## Which of the crystals that contain lead reaches a chosen band gap

The task is to find, among 10 crystals that contain lead, a crystal with a band gap of 2.05 eV within 0.09 eV. We use optB86b-vdW in VASP 6.6.1 and treat the candidates one by one. We take the crystal structures from relaxations carried out beforehand with PBE.

We know the mean atomic mass of all candidates in advance, as the table below shows.

| candidate | mean atomic mass (u) |
|---|---|
| ZnCdPb6Se8 (P2/m) | 128 |
| HfPb4O6 (R-3c) | 100 |
| ScPb2BiO6 (Imm2) | 76 |
| HfTi2Pb3O9 (P-3m1) | 69 |
| SrTi2PbO6 (I4mm) | 49 |
| GeSnPbC (Pmm2) | 103 |
| SrTi2PbO6 (Pmm2) | 49 |
| ZnPb (R-3m) | 136 |
| ZrTiPb2O6 (P4/mmm) | 65 |
| MgPb2SeS2 (Imm2) | 97 |

The choice of the next candidate follows a trend seen in earlier results for crystals that contain lead: a higher mean atomic mass mostly comes with a smaller band gap. The first candidate is ZnPb, and its band gap comes out as 0.00 eV. The value lies below the target. We therefore choose HfTi2Pb3O9, with a lower mean atomic mass of 69 u, and obtain 2.14 eV. This is the crystal the search looks for, and the search ends after two runs.